We search for the pressure at which the volume per atom of Nb3Sn (Pm-3n) reaches 17.898 Å³ within 0.040 Å³, using PBEsol calculations in the unnamed code. The available settings are limited to 0, 3, 6 and 9 GPa.

The search begins at 0 GPa, which gives 18.179 Å³. We know that pressure lowers the volume per atom. As the present value is too high, the search continues with 3 GPa and obtains 17.880 Å³. The search therefore ends after two runs, since the result falls within the tolerance.